Screening of crystals that contain oxygen for a chosen longitudinal speed of sound

I wanted to find which of 13 crystals that contain oxygen has a longitudinal speed of sound of 3.2 km/s, within 0.1 km/s, calculating the longitudinal speed of sound for one candidate at a time with r2SCAN+rVV10 in the unnamed code. The mean nearest-neighbour distance of each candidate is known from earlier calculations and is listed below.

```
candidate,mean nearest-neighbour distance (Å)
SrSeO3 (P2_1/m),1.8817
Al2O3 (R-3c),1.8536
Y2Si2O7 (P2_1/m),1.7234
SrSb2O6 (P-31m),2.0525
ZnO (wurtzite),1.9645
MgPbO3 (R3c),2.0631
TaAlPb2O6 (Fm-3m),2.0982
WMo2O9 (Cmmm),1.8947
ZnO (zinc blende),1.9654
In2O3 (R-3),2.1140
BaHgO2 (R-3m),2.1405
AlInCu2O4 (P-3m1),1.8921
MnNiO3 (R-3),1.8887
```

Earlier results for crystals that contain oxygen link the two properties: a larger mean nearest-neighbour distance mostly means a lower longitudinal speed of sound. I pick the candidate accordingly. Starting candidate: Y2Si2O7, result 7.0 km/s. Since the value exceeds the target, I took ZnO (zinc blende), whose mean nearest-neighbour distance is larger at 1.9654 Å. The result was 6.0 km/s. To bring the value down, I picked BaHgO2, with a larger mean nearest-neighbour distance (2.1405 Å), and got 3.2 km/s. This is the crystal the search was meant to find, and no further candidates need checking.